**The formation energy of LiGaS2 (I-42d) as a function of share of S replaced by Se**

The question here concerns LiGaS2 (I-42d): for what share of S replaced by Se is its formation energy equal to -1.0065 eV/atom, within 0.0080 eV/atom? I address it with PBEsol, as implemented in the unnamed code. Calculations are available only at the following settings: 0, 25, 50, 75 and 100 %.

A first calculation at 0 % yields -1.0515 eV/atom. I began at one end of the range of settings, and the result there was too low. All remaining candidates lie on the opposite side, so the second run uses 25 %. It gives -1.0074 eV/atom. That is close enough to -1.0065 eV/atom, and the search is complete.